## The volume per atom of crystals that contain vanadium: a targeted search

The question is which of 13 crystals that contain vanadium has a volume per atom of 9.3 Å³, within 0.2 Å³. We calculate the volume per atom for one candidate at a time, with PET-OMat-S in UPET. The table below lists the mean atomic mass of each candidate, which is already known.

```
candidate	mean atomic mass (u)
Nb3VN4 (Pmm2)	48.21
Ti3V3Al2C4 (P3m1)	33.20
V2NiRuSi2 (R3m)	52.97
V3Ge (Cu3Au type)	56.36
VMnAl2B2 (Amm2)	30.24
Ta2V3Mo3 (Pmm2)	100.32
V8Co3Ni (Pm-3m)	53.59
VWSi (I4mm)	87.62
VWCN (P2/m)	65.20
V6BC3 (Amm2)	35.25
V2Si3Ge (C2)	43.13
SrCaTaVO6 (Pmmm)	45.56
Ti2NbVCr2N6 (P3m1)	35.63
```

The choice is guided by earlier results for crystals that contain vanadium. In those, crystals with a higher mean atomic mass mostly show a larger volume per atom.

We begin with Nb3VN4. Result: 10.4 Å³. Since we are above the target, we move to a lower mean atomic mass. Ti2NbVCr2N6, at 35.63 u, gives 9.4 Å³. The search ends with Ti2NbVCr2N6, whose value of 9.4 Å³ meets the target of 9.3 Å³, after two runs.